### A screen of crystals that contain magnesium by shear modulus

Among 13 crystals that contain magnesium, we look for one with a shear modulus of 53.7 GPa, within 3.0 GPa, calculating each candidate separately with SevenNet-l3i5 in SevenNet. For each candidate, the mean nearest-neighbour distance is already available from earlier calculations.

```
candidate    structure  mean nearest-neighbour distance (Å)
Ca2MgZn3O6          R3                                 2.03
MgGeO3            Pnma                                 1.95
MgScZnAl3O8        R3m                                 1.96
MgZnCdCuO4          Pm                                 2.01
MgZnO2              Cm                                 1.99
Mg2AgAu         P4/mmm                                 2.88
Mg3Zn2Se2S3        R3m                                 2.43
MgHgS2           P-4m2                                 2.51
Mg3Zn2CdO6        P3m1                                 2.02
Mg7Te2Se2S3       Imm2                                 2.55
MgZn2HgTe4       I-42m                                 2.73
Mg4SnPbO8        F-43m                                 2.06
Mg3NiSi2O8      Pmc2_1                                 1.77
```

Among crystals that contain magnesium, a larger mean nearest-neighbour distance mostly goes with a lower shear modulus, according to earlier results. The search uses this to choose the next candidate.

We start with MgZn2HgTe4, which gives 15.6 GPa. This is too low, so a crystal with a smaller mean nearest-neighbour distance is tried next: Mg3Zn2Se2S3, whose mean nearest-neighbour distance is 2.43 Å. It gives 18.4 GPa. The result lies below the target. The next candidate therefore has a smaller mean nearest-neighbour distance: MgZnCdCuO4, at 2.01 Å, which gives 25.3 GPa. Too low. A smaller mean nearest-neighbour distance should help, so MgGeO3 (1.95 Å) comes next and yields 105.8 GPa. To bring the value down, the search moves to a larger mean nearest-neighbour distance. With 1.99 Å, MgZnO2 is chosen, and it gives 41.6 GPa. The value falls short of the target, so the next choice is MgScZnAl3O8, whose mean nearest-neighbour distance is smaller at 1.96 Å. Its result is 85.5 GPa. The search ends here without a match. From the results so far and the rule that guided the search, the wanted crystal should have a mean nearest-neighbour distance between 1.96 Å and 1.99 Å, but none of the untried candidates falls in that range. The closest result came from MgZnO2, at 41.6 GPa.